## Which of the crystals that contain yttrium has the maximum atomic spin moment we want?

Which of these 9 crystals that contain yttrium has a maximum atomic spin moment of 3.3 μB, within 0.2 μB? We calculate the maximum atomic spin moment for one candidate at a time, using PBEsol in FLEUR. Before these calculations, the crystal structures had been relaxed with a different method, PBE. Earlier calculations give us the density of states near the Fermi level of every candidate, listed here:

| candidate | structure | DOS within 0.2 eV of the Fermi level (states/eV per atom) |
|---|---|---|
| SmY2ClO4 | P4/mmm | 0.75 |
| ErY | WC type | 8.87 |
| Y2MnFeO6 | Fm-3m | 0.27 |
| GdYP2 | R-3m | 0.11 |
| Y4MgScFe2 | R-3m | 1.71 |
| YTiAl2O6 | P-3m1 | 0.28 |
| LaYFe2O6 | P4/mmm | 0.49 |
| YFeO3 | cubic perovskite | 0.49 |
| GdYAs2 | R-3m | 0.11 |

Earlier results tell us something useful about crystals that contain yttrium: when the density of states near the Fermi level is higher, the maximum atomic spin moment is mostly smaller. This guides which candidate we pick. For YTiAl2O6, the first one we try, the maximum atomic spin moment is 0.8 μB. We are below the target, which points to a lower density of states near the Fermi level. The next candidate is GdYP2, with a density of states near the Fermi level of 0.11 states/eV per atom, and it gives 7.0 μB. We are above the target, which points to a higher density of states near the Fermi level. The next candidate is Y2MnFeO6, with a density of states near the Fermi level of 0.27 states/eV per atom, and it gives 3.3 μB. This is the one we were after, with the target of 3.3 μB met, and the search ends after three runs.